Using VASP with AM05, the density of states near the Fermi level was computed candidate by candidate to find which of 14 crystals that contain tantalum comes to 0.31 states/eV per atom within 0.03 states/eV per atom. For reference, the table below lists the mean nearest-neighbour distance of all candidates, taken from earlier calculations.

| candidate | mean nearest-neighbour distance (Å) |
|---|---|
| HfTaCN (P4/mmm) | 2.23 |
| Ta2CuRu (I4/mmm) | 2.74 |
| TaN (NiAs type) | 2.22 |
| Ba2ZrTaO6 (P4/mmm) | 2.22 |
| TaMo (P4/nmm) | 2.74 |
| HfTa (P4/mmm) | 2.90 |
| ZrTaN2 (P4/mmm) | 2.23 |
| TaNbRhRu5 (Pmm2) | 2.71 |
| TaNbC2 (R-3m) | 2.22 |
| TaNbN2 (Pmm2) | 2.20 |
| TaNbS8 (P422) | 2.24 |
| Ta3NbWMo3 (Cmm2) | 2.74 |
| TaWMo2P4 (Amm2) | 2.44 |
| TaV3C4 (Pm-3m) | 2.11 |

For crystals that contain tantalum, earlier results indicate that the density of states near the Fermi level is mostly higher where the mean nearest-neighbour distance is larger. This relation was used to choose candidates.

For Ta3NbWMo3, the first candidate, the result is 0.66 states/eV per atom. The value lies above the target. The search therefore moves to TaWMo2P4, whose mean nearest-neighbour distance of 2.44 Å is smaller, and obtains 0.38 states/eV per atom. As the value is above the target, HfTaCN is chosen next for its smaller mean nearest-neighbour distance of 2.23 Å, and it gives 0.31 states/eV per atom. Hence this crystal is the one being looked for, and no further candidates need to be examined.